**The biaxial strain in the (0001) plane at which SrHfO3 (R-3) reaches a set maximum zone-centre phonon frequency without LO shift**

The maximum zone-centre phonon frequency without LO shift of SrHfO3 (R-3) depends on the biaxial strain in the (0001) plane. The aim is a value of 642 cm⁻¹, within 2 cm⁻¹. The runs use PBEsol in the unnamed code. Calculations are available only at -1, 0, +1 and +2 %.

The search starts at 0 %. The result is 654 cm⁻¹.

This value is too high. One run does not show which way to go. A second run is therefore made at +2 %. It gives 630 cm⁻¹.

A linear estimate gives about +1.0 %. The run is made at +1 %, as close as the settings allow. The result is 642 cm⁻¹.

This is within the tolerance. The search ends here.